Among 11 crystals that contain selenium, one with a band gap of 0.523 eV, within 0.040 eV, was sought by calculating candidates in sequence with GPAW and MS2. I took the structures from an earlier relaxation with r2SCAN+rVV10.

The candidates and their known mean atomic masses are as follows.

```
candidate,mean atomic mass (u)
GeSnSe4 (P-3m1),85
Ge4Se3S (Pm),70
MoSe2 (P6_3/mmc),85
Ge2SeS (Pmn2_1),64
SnPbSeS (P-6m2),109
PtSnSe4 (C2/m),105
Sn4Se3S (Pm),93
Ta3WTe7Se (Pm),142
Ge2TeSe (Pmc2_1),88
WMo3Te7Se (Pm),120
Ga2Ge2Se5 (P-3m1),76
```

Earlier results show a tendency among crystals that contain selenium: a higher mean atomic mass mostly goes with a smaller band gap. This served as a guide for the choice.

A first calculation for Sn4Se3S gave 0.619 eV.

To bring the value down, I chose PtSnSe4, whose mean atomic mass is higher at 105 u. Its result was 0.515 eV.

Its value matches the target of 0.523 eV within the tolerance, so this is the crystal I was looking for.